For CdF2 (fluorite), we looked for the biaxial strain in the (001) plane at which the mean nearest-neighbour distance was 2.364 Å, give or take 0.001 Å. We ran r2SCAN in VASP at one setting after another. We could only run calculations at 0, +0.8, +1.6 and +2.4 %, so we limited the search to these settings.

We started at +1.6 % and got 2.355 Å. At this point the value was too low. We knew that stretching a crystal usually moves its atoms apart, so we chose +2.4 % as the next setting, on the side that this pointed to. It gave 2.364 Å. This met the target of 2.364 Å within the tolerance, so we stopped.